For NbAs (I4_1md) I look for the shear strain between [100] and [001] at which the mean nearest-neighbour distance comes to 2.601 Å, within 0.001 Å, using PET-MAD-S 1.6 calculations in UPET. Keep in mind that the only settings I am able to compute are 0, +1.8, +3.6 and +5.4 %.

To start, I take 0 % and get 2.622 Å. My first run used a setting at one end of the range, and the value came out too high. That leaves settings on one side only, so I try +3.6 % next, which gives 2.610 Å. From a straight line through the two latest points I estimate about +6.3 %. So I run at +5.4 %, the nearest setting available, and find 2.601 Å. The result lies within the tolerance of the target, so I am done after three runs.